At which thickness of a film with (11-20) faces does the mean nearest-neighbour distance of ZnSiN2 (P3m1) come to 1.7612 Å, within 0.0005 Å? Calculations with MACE-MPA-0 in MACE 0.3.16 answer the question. Runs exist only at the following settings: 4.6, 6.1, 7.6 and 9.1 Å.

We start at 9.1 Å and obtain 1.7757 Å.

A value that is too high at the outermost setting leaves only one direction open. The search therefore tries 6.1 Å next and obtains 1.7625 Å.

The value moves toward the target without reaching it. We continue to 4.6 Å and obtain 1.7612 Å.

The target, 1.7612 Å, is reached within the tolerance, and the search stops.